## Finding a crystal with a given mean nearest-neighbour distance among crystals that contain nickel

We have 12 crystals that contain nickel. We look for one with a mean nearest-neighbour distance of 2.7232 Å, within 0.0200 Å. Each candidate is calculated separately with vdW-DF-C09, using SIESTA 5.4.2. We start from the mean atomic mass, which is known for all candidates:

| candidate | mean atomic mass (u) |
|---|---|
| Ni3Pt3Pb2 (P-4m2) | 147 |
| FeNiPd2 (P2/m) | 82 |
| NiPdBi2 (P-3m1) | 146 |
| Al3NiPtRh (P3m1) | 73 |
| Al3Ni2Rh (P4/mmm) | 50 |
| ZnNiBi2 (P-3m1) | 136 |
| NiTe (NiAs type) | 93 |
| NiPtSi (P3m1) | 94 |
| NiSb2 (Pnnm) | 101 |
| Fe2Ni (antifluorite) | 57 |
| NiSnS3 (R3m) | 55 |
| NiPdTe4 (P2/m) | 113 |

To choose, we look at earlier results for crystals that contain nickel. There, a larger mean nearest-neighbour distance mostly goes with a higher mean atomic mass.

For Fe2Ni, the first candidate, we get 2.3388 Å.

The result lies below the target. So we turn to NiPdBi2, which has a higher mean atomic mass of 146 u. Its value is 2.7318 Å.

This crystal meets the target of 2.7232 Å. We stop after two runs.